To find the biaxial strain in its plane that gives CdI2 (single layer) a mean nearest-neighbour distance of 3.060 Å (within 0.001 Å), I ran a series of PET-OMat-S calculations in UPET 0.3.1. Only the following settings can be run: 0, +0.75, +1.5 and +2.25 %.

The first run, at +0.75 %, gives 3.045 Å.

Here it helps to recall that stretching a crystal usually moves its atoms apart. The value is currently too low, so the next run uses +2.25 % and gives 3.060 Å.

That is within tolerance of the target, so the search stops here.